Determination of the biaxial strain in the (0001) plane that gives SiGe3 (P3m1) a specified maximum zone-centre phonon frequency without LO shift

The task is to determine the biaxial strain in the (0001) plane at which the maximum zone-centre phonon frequency without LO shift of SiGe3 (P3m1) reaches 392.86 cm⁻¹, within 0.90 cm⁻¹. This is addressed by calculations with PET-OMat-S in UPET 0.3.1. Calculations are available only at the following settings: -1.5, -0.75, 0, +0.75 and +1.5 %.

The starting point is 0 %. The result there is 380.29 cm⁻¹.

Since the result falls short of the target and the direction is not yet known, a further run is made at −0.75 %, giving 387.00 cm⁻¹.

Using a linear estimate from the last two runs, the target lies at about −1.40 %. The nearest available setting, −1.5 %, gives 393.11 cm⁻¹.

This is within the tolerance of the target, and the search ends.